We searched 12 crystals of two elements for a maximum atomic spin moment of 2.96 μB within 0.07 μB, running vdW-DF-C09 in SIESTA on one candidate at a time. The structures had been relaxed beforehand with PBE. Earlier calculations had given the density of states near the Fermi level for every candidate, as listed below.

```
candidate   structure  DOS within 0.2 eV of the Fermi level (states/eV per atom)
FeNi             R-3m                                                        0.9
Ti3Ag      Cu3Au type                                                        1.8
CoCu7            Pmmm                                                        0.6
FeNi           P4/mmm                                                        0.6
FeNi             C2/m                                                        0.9
FeNi          WC type                                                        0.9
Ni5Pd3         I4/mmm                                                        1.7
Co2Ru       CdI2 type                                                        1.5
Mn7Co            Pmmm                                                        1.3
NiPt             R-3m                                                        1.6
CoPt             R-3m                                                        1.1
FePt           P4/mmm                                                        0.7
```

Earlier results for crystals of two elements showed that those with a higher density of states near the Fermi level mostly had a smaller maximum atomic spin moment, and this guided the choice.

1. The search began with Ni5Pd3, at 0.79 μB.
2. Since the result was too low, we chose FePt, with a lower density of states near the Fermi level of 0.7 states/eV per atom. It gave 2.91 μB.

This was the crystal being looked for, and the search ended there.